One candidate at a time, the shear modulus is calculated with PET-OMAD-S in UPET until one of 13 crystals of space group P4/nmm gives 51.67 GPa within 2.00 GPa. Volume per atom of each candidate, from earlier calculations:

| candidate | volume per atom (Å³) |
|---|---|
| CsKS | 34.59 |
| ZrWN | 13.96 |
| NaLiS | 17.25 |
| NbAgSi2 | 15.29 |
| LaAgPb2 | 26.72 |
| MgSc2AlAg4 | 17.80 |
| RbLiS | 22.85 |
| RbLiSe | 25.78 |
| BaBrF | 24.65 |
| TiAg | 16.51 |
| NaMgAs | 22.78 |
| NaMgBi | 28.61 |
| V2Pd | 13.52 |

For crystals of space group P4/nmm, volume per atom and shear modulus have mostly moved in opposite directions in earlier results: a larger volume per atom, a lower shear modulus. Candidates are picked accordingly.

For NaLiS, calculated first, the result is 25.49 GPa. A smaller volume per atom should raise the result. Candidate V2Pd (13.52 Å³) gives 50.81 GPa. That matches the target within tolerance. The search ends with this crystal.